Screening films that contain platinum for a target maximum atomic spin moment

The target is a maximum atomic spin moment of 0.8 μB, within 0.1 μB, among 14 films that contain platinum. The maximum atomic spin moment is obtained for one candidate at a time from PBEsol calculations in Quantum ESPRESSO. Earlier calculations provide the density of states near the Fermi level for each candidate, as given in the following table.

| candidate | crystal structure | film | DOS within 0.2 eV of the Fermi level (states/eV per atom) |
|---|---|---|---|
| CoNiPt(11-20) | P3m1 | 3.9 Å | 1.39 |
| Ni5Pt(100) | C2/m | 12.2 Å | 1.69 |
| Fe3Ni2Pt(100) | Pmma | 3.6 Å | 1.01 |
| Ti2Co3Pt(110) | – | 12 Å, Pt at the surface | 0.88 |
| ZrV2Pt2Si(110) | – | 8 Å, Zr at the surface | 0.67 |
| MnFe3NiPt(110) | P4mm | 3.6 Å | 1.11 |
| NiPt(11-20) | WC type | 9.4 Å | 1.59 |
| CoNiPt2(110) | Pmmm | 8.6 Å | 1.18 |
| Co2NiPt3(100) | C2/m | 6.5 Å | 1.41 |
| FeCoPt(100) | Imm2 | 5.3 Å | 1.05 |
| Fe3Pt(111) | Cu3Au type | 6.4 Å | 1.27 |
| MnPtAs(110) | half-Heusler | 10.5 Å | 0.40 |
| Fe2CoPt(110) | Pmmm | 6.3 Å | 0.81 |
| Pd3Pt2Ru(101) | – | 14 Å, Ru at the surface | 1.70 |

Within films that contain platinum, earlier results show a smaller maximum atomic spin moment mostly accompanying a higher density of states near the Fermi level, which guides the selection.

For MnPtAs(110), the first candidate, the calculated maximum atomic spin moment is 3.8 μB. This is too high, so a crystal with a higher density of states near the Fermi level is taken next: Co2NiPt3(100), whose density of states near the Fermi level is 1.41 states/eV per atom. It gives 2.0 μB. With the value too high, Pd3Pt2Ru(101) is chosen next for its higher density of states near the Fermi level of 1.70 states/eV per atom. Its result is 0.3 μB. A straight line through the last two results puts the target at a density of states near the Fermi level of about 1.61 states/eV per atom. Of those left, NiPt(11-20) comes nearest (1.59 states/eV per atom), and it gives 0.9 μB. Having reached the target after four runs, the search ends with this crystal.